Using PBE in Quantum ESPRESSO 7.5, we look for the biaxial strain in the (0001) plane that brings the in-plane stress of MoP (WC type) to -7.6 GPa, with a tolerance of 0.7 GPa. The available settings are limited to -2, -1, +1 and +2 %.

The first calculation is done at +2 %. It comes out at 6.9 GPa.

Our current value is too high, and more stretching needs more tensile stress. The search therefore moves to +1 %, which gives 3.6 GPa.

Drawing a straight line through the last two results, we expect the target near -2.4 %. We take the closest available setting, -2 %, and get -7.8 GPa.

This is close enough to the target, and no further runs are needed.